Which of 11 crystals that contain silicon has a minimum direct gap of 0.83 eV, within 0.10 eV? We answer this one candidate at a time. Each calculation uses HSE06 in VASP. A separate relaxation with r2SCAN gave the crystal structures.

The following table shows the mean atomic mass for each candidate. These values are known in advance.

| candidate | structure | mean atomic mass (u) |
|---|---|---|
| Si3Sn | Fmm2 | 50.7 |
| ZnSiAs2 | I-42d | 60.8 |
| TiPtSi | half-Heusler | 90.3 |
| GaCuSiO4 | C2/m | 32.2 |
| TiSi3O8 | Cmmm | 21.7 |
| HfSiSn2O8 | C2/m | 47.7 |
| SnSiO4 | P-3m1 | 35.1 |
| Si5SnC6 | Cm | 27.6 |
| SiO2 | P6_222 | 20.0 |
| CdCu2SiSe4 | I-42m | 72.9 |
| Zn2SiGeSb4 | I-4 | 89.8 |

Among crystals that contain silicon, a higher mean atomic mass mostly goes with a smaller minimum direct gap. Earlier results show this. We use it to pick the next candidate.

The first candidate is Si5SnC6. Its minimum direct gap comes out as 3.49 eV.

This is too high. So a crystal with a higher mean atomic mass comes next. That is ZnSiAs2, with a mean atomic mass of 60.8 u. It gives 1.80 eV.

Draw a straight line through the last two points. It meets the target near a mean atomic mass of 79.9 u. CdCu2SiSe4 is closest, at 72.9 u, and yields 1.53 eV.

The result lies above the target. So we move to a higher mean atomic mass. Zn2SiGeSb4, with 89.8 u, gives 0.86 eV.

This matches the target of 0.83 eV. The crystal sought is found after four runs.